## A worked search through crystals that contain potassium for a given density

The task is to find which of 11 crystals that contain potassium has a density of 3.5 g/cm³, within 0.1 g/cm³. For this, the density of one candidate after another is calculated with PET-OMat-S, using UPET 0.3.1.

The following table lists the mean atomic mass of each candidate, which is already known.

| candidate | structure | mean atomic mass (u) |
|---|---|---|
| K6ZnS4 | P6_3mc | 39 |
| KNbSe3 | cubic perovskite | 74 |
| KLi2CuS2 | P-6m2 | 30 |
| K2ReBr6 | Fm-3m | 83 |
| KMoAsCl2 | P-6m2 | 56 |
| K2FeAgH6 | P4/mmm | 25 |
| K3NaCuCl6 | R-3m | 38 |
| KNbF6 | P4_2/mcm | 31 |
| KNaMnF4 | I4mm | 28 |
| KNbO3 | R-3 | 36 |
| K3In3Bi2 | P-6m2 | 110 |

In earlier results for crystals that contain potassium, crystals with a higher mean atomic mass mostly showed a higher density. Candidates are therefore picked with this trend in mind.

1. To begin with, the density of KNaMnF4 is calculated. It is 2.8 g/cm³.
2. This result is too low, so a crystal with a higher mean atomic mass is chosen next: KMoAsCl2, whose mean atomic mass is 56 u. It gives 3.4 g/cm³.

This result lies within the tolerance, and the search among the crystals is stopped here after two runs.